Screening films that contain niobium by density of states near the Fermi level

Here I try to find, out of 14 films that contain niobium, one whose density of states near the Fermi level is 0.36 states/eV per atom within 0.03 states/eV per atom. Each candidate is calculated separately with PBEsol in VASP 6.6.1.

The mean nearest-neighbour distance of each candidate is known from earlier calculations and is listed below.

```
candidate,crystal structure,film,mean nearest-neighbour distance (Å)
Nb3GaSi3As2(100),–,"10 Å, Ga at the surface",2.57
TiNbRu2(110),Heusler,8.7 Å,2.60
TaNbC2(11-20),P-6m2,5.5 Å,2.07
YNbPd(110),–,"9 Å, Pd at the surface",2.65
NbSbF(11-20),R3m,6.1 Å,2.30
TaNbMoSi6(001),–,"13 Å, Mo at the surface",2.53
Ta2Nb2Mo2C3(001),C2/m,20.9 Å,2.13
TaNbCN(11-20),R-3m,7.8 Å,2.10
NbO2(100),C2/m,6.1 Å,1.91
NbWMo(11-20),P3m1,11.2 Å,2.68
Ta3NbN4(100),Imm2,5.9 Å,2.10
Nb4V2C3(10-10),–,"8 Å, V at the surface",2.10
TaNbN(11-20),P3m1,7.8 Å,2.08
Zr3Nb(10-10),–,"11 Å, Nb at the surface",2.90
```

I chose candidates with this in mind: among films that contain niobium, earlier results show that the density of states near the Fermi level is mostly higher where the mean nearest-neighbour distance is larger.

I start with NbWMo(11-20), whose density of states near the Fermi level comes out at 0.71 states/eV per atom. That is too high, so I take a crystal with a smaller mean nearest-neighbour distance next: NbSbF(11-20), with 2.30 Å. It gives 0.38 states/eV per atom. This is the crystal I was looking for.